**Crystals that contain indium screened for a target maximum zone-centre phonon frequency without LO shift**

The question is this. Which of 12 crystals that contain indium has a maximum zone-centre phonon frequency without LO shift of 358 cm⁻¹, within 20 cm⁻¹? The maximum zone-centre phonon frequency without LO shift is calculated for one candidate at a time, with WC in SIESTA 5.4.2. Each candidate is listed with its mean atomic mass, which is known beforehand.

| candidate | mean atomic mass (u) |
|---|---|
| Al2GaInSe6 (R3) | 71.2 |
| GaIn2SbAs2 (Imm2) | 95.2 |
| InSe (Pnnm) | 96.9 |
| GaInAsP (Pmm2) | 72.6 |
| InAuSn2 (P-3m1) | 137.3 |
| InAgO2 (R-3m) | 63.7 |
| GaIn3 (Cmmm) | 103.5 |
| InTlS2 (P6_3/mmc) | 95.8 |
| InAg3 (Cu3Au type) | 109.6 |
| GaInAs2 (R3m) | 83.6 |
| InAgO (P4/mmm) | 79.6 |
| InBP2 (R3m) | 46.9 |

Earlier results suggest a rule that holds for crystals that contain indium. Where the mean atomic mass is higher, the maximum zone-centre phonon frequency without LO shift is mostly lower. We follow this rule in choosing candidates. The first candidate is InBP2. Its maximum zone-centre phonon frequency without LO shift comes out as 721 cm⁻¹. Too high. We move to a higher mean atomic mass and select InSe, with 96.9 u. There the value is 224 cm⁻¹. A linear estimate from the last two results points to a mean atomic mass near 83.4 u. The closest candidate left is GaInAs2, with 83.6 u. Its value is 249 cm⁻¹. The result lies below the target. We therefore turn to a crystal with a lower mean atomic mass: Al2GaInSe6, at 71.2 u. Its value is 298 cm⁻¹. A straight line through the last two results puts the target at a mean atomic mass of about 56.0 u. Of the remaining candidates, InAgO2 comes nearest, at 63.7 u. It gives 598 cm⁻¹. This search closes without a result after five runs. Its guiding rule and the values found so far point to a mean atomic mass above 63.7 u and below 71.2 u. No candidate left untried lies in that window. The best approach was 298 cm⁻¹, for Al2GaInSe6.